### Looking through crystals that contain oxygen for the right elastic constant C11

Target: an elastic constant C11 of 266.4 GPa, within 9.0 GPa, among 13 crystals that contain oxygen. Each candidate is calculated separately with MACE-MPA-0 in MACE.

From earlier calculations, the volume per atom of each candidate is already known:

```
candidate            volume per atom (Å³)
GaFeSb2O6 (R3)                       13.5
Ba2TaGaO6 (P4/mmm)                   13.8
HfRuPb2O6 (Fm-3m)                    13.6
AlGa3Au4O8 (P-3m1)                   12.3
InPbO2 (P4/mmm)                      17.0
ZrHfTiSiO8 (I-4)                     10.6
Ba3TiSn2O9 (P4/mmm)                  14.1
PbSbAsO6 (P312)                      14.3
ScBiSO2 (I4mm)                       15.9
ZrTaPb2O6 (P4/mmm)                   14.3
SrNbCrPbO6 (F-43m)                   13.1
Sr2ZrHfO6 (P4/mmm)                   14.5
KAlGeO4 (P6_3)                       16.1
```

The choice leans on earlier results for crystals that contain oxygen, where a larger volume per atom has mostly meant a lower elastic constant C11.

Candidate 1 is HfRuPb2O6, with an elastic constant C11 of 277.6 GPa.

Too high. Going to a larger volume per atom, I picked Ba2TaGaO6 (13.8 Å³), which gives 274.6 GPa.

That matches the target of 266.4 GPa, and the search is done after two runs.